Here the question is which of 12 point defects in crystals that contain carbon reaches a change in volume per atom of −3.199 %, give or take 0.200 %. The change in volume per atom is computed for one candidate at a time, with PBE in ABINIT.

The distance to the site's neighbours of each candidate is known from earlier calculations and is listed in the table below.

| candidate | crystal structure | defect | mean distance to neighbours (Å) |
|---|---|---|---|
| SnC | zinc blende | 25% N | 2.2300 |
| TaNbC2 | P-6m2 | 25% O | 2.1849 |
| HfSiC2 | P6_3mc | 25% As, +0.8% biaxial strain in the (0001) plane | 2.4172 |
| Al2CS | R3m | P-doped, −3.6% biaxial strain in the (0001) plane, cell of 28 atoms | 2.2732 |
| TiSi5C6 | P3m1 | 20% P | 1.8719 |
| TiC | rock salt | Zr-doped, cell of 32 atoms | 2.2391 |
| HfTi2CN2 | P3m1 | 25% Nb, +1% biaxial strain in the (0001) plane | 2.2260 |
| Si9GeC2 | P3m1 | 11.1% As | 2.4122 |
| C | I4_1/amd | 6.25% B, −1% biaxial strain in the (001) plane | 1.5704 |
| SiC | wurtzite | N-doped, +1.5% biaxial strain in the (0001) plane, cell of 36 atoms | 1.9377 |
| Ba3C | P6_3/mcm | 16.7% Zr | 2.0827 |
| Si2SnC3 | P3m1 | Al-doped, cell of 24 atoms | 1.9929 |

The choice is guided by earlier results for point defects in crystals that contain carbon, in which a larger distance to the site's neighbours mostly goes with a larger change in volume per atom.

The search begins with Zr-doped TiC, for which the change in volume per atom is 1.897 %. Because the last result is too high, the next choice is Al-doped Si2SnC3, a crystal with a smaller distance to the site's neighbours (1.9929 Å). It gives −3.125 %. This crystal therefore meets the target of −3.199 %, and the search is complete.